Density of TaNb2N3 (Cm) as a function of strain along [010] under uniaxial stress

At which strain along [010] under uniaxial stress does the density of TaNb2N3 (Cm) come to 10.666 g/cm³, within 0.006 g/cm³? Runs with PBEsol in VASP were made to find out. Only the settings -0.75, 0, +0.75 and +1.5 % were available for the runs.

The search began at 0 %, which gave 10.625 g/cm³.

The value so far was too low. Since stretching a crystal usually lowers its density, the next run used -0.75 %, which gave 10.670 g/cm³.

This was close enough to 10.666 g/cm³, and the search was closed after two runs.